Target: a volume per atom of 23.02 Å³ for TiO2 (P6_3/mmc), within 0.08 Å³. Setting varied: pressure. Method: MACE-MPA-0 in MACE. Values are available at 0, 2, 4, 6 and 8 GPa. Other settings have no entries.

We start at 2 GPa. This gives 24.28 Å³. The last value was too high. It is known that pressure lowers the volume per atom. The next run therefore uses 6 GPa, and the result is 23.18 Å³. This is closer, but not close enough. We go further, to 8 GPa. The result is 22.78 Å³. The results for 6 GPa and 8 GPa lie on either side of 23.02 Å³. No setting lies between them. Neither result is within the tolerance. The best one is 6 GPa, which gives 23.18 Å³. A straight line gives about 6.8 GPa for the target.